Problem: which of 14 crystals of three elements has a mean nearest-neighbour distance of 2.926 Å within 0.050 Å? The mean nearest-neighbour distance is calculated one candidate at a time with optB88-vdW in CP2K. For every candidate the mean atomic mass is available in advance:

```
candidate,structure,mean atomic mass (u)
Rb2IBr,P4/mmm,94.4
Ba2PbO4,I4/mmm,78.0
Ca3LaPb8,P-4m2,159.7
Rb4SeS,P4/mmm,75.5
Zr2SeS3,P3m1,59.6
TiWC,R3m,81.2
MoPb2O5,C2/m,73.8
Mo2TeSe,P3m1,99.6
HfSnTe4,P2/m,134.6
TiMoGe2,P-6m2,72.3
ZnPbS2,R3m,84.2
GeTeSe,P3m1,93.1
In2PN,R3m,68.7
W3MoS8,Imm2,75.3
```

The choice is guided by earlier results for crystals of three elements, in which a higher mean atomic mass was mostly accompanied by a larger mean nearest-neighbour distance. The first run, on TiWC, yields 2.111 Å. The result falls short of the target. The next candidate has a higher mean atomic mass: HfSnTe4 (134.6 u), giving 2.931 Å. The tolerance is met, and this crystal is the one looked for. The search took two runs.